Which of 14 crystals of space group Pm-3m has a bulk modulus of 242 GPa, within 10 GPa? We answer this by calculating candidates one by one with PET-OMAD-S in UPET 0.3.1.

Earlier calculations provide the mean nearest-neighbour distance of each candidate, and we list these values here.

```
candidate  mean nearest-neighbour distance (Å)
LuTi3N4                                 2.1646
LaPb3Te4                                3.2317
La4P3Te                                 3.0544
Li8TeS3                                 2.5133
YRh3C                                   2.2300
Bi                                      3.2184
Y4AsP3                                  2.8211
Ta3NbC4                                 2.2213
Ti3AlB                                  2.2931
Na4HCl3                                 2.7544
Ca3MgS4                                 2.7690
Ca4S3O                                  2.7352
HfV3C4                                  2.1326
BaSr3O4                                 2.6191
```

The choice is guided by a trend seen in earlier results for crystals of space group Pm-3m: a larger mean nearest-neighbour distance mostly comes with a lower bulk modulus. The first candidate is YRh3C, and its bulk modulus comes out as 205 GPa. That falls short, so a crystal with a smaller mean nearest-neighbour distance is next. For HfV3C4, with a mean nearest-neighbour distance of 2.1326 Å, we find 281 GPa. A linear estimate from the last two results suggests a mean nearest-neighbour distance near 2.1826 Å. The closest remaining candidate is LuTi3N4, at 2.1646 Å, which yields 240 GPa. This crystal is the one we were looking for, found after three runs.